For SnBi4Te7 (P-3m1), the biaxial strain in the (0001) plane is varied until the density reaches 7.73 g/cm³ within 0.01 g/cm³. Each run is an LDA calculation in CP2K 2026.2. No values are stored for settings other than -1.5, -0.75, 0, +0.75 and +1.5 %.

At 0 %, the starting run gives 7.83 g/cm³.

So far the result is too high, and stretching a crystal usually lowers its density. This points to +1.5 % as the next setting. It gives 7.73 g/cm³. That result is close enough to 7.73 g/cm³, and the search stops after two runs.